**Determination of the thickness of a film with (001) faces that sets the minimum direct gap of GeO2 (P4_12_12)**

Target: a minimum direct gap of 2.122 eV for GeO2 (P4_12_12), within 0.004 eV. Variable: thickness of a film with (001) faces. Method: PBE in Quantum ESPRESSO. The available settings are restricted to 5.5, 7.3, 9.1 and 11 Å.

Starting point: 5.5 Å, with a result of 2.143 eV. The first run used the outermost setting and gave a value that is too high. Only settings on one side remain, so the next run uses 7.3 Å. It gives 2.122 eV. This is within the tolerance of the target, and the search stops after two runs.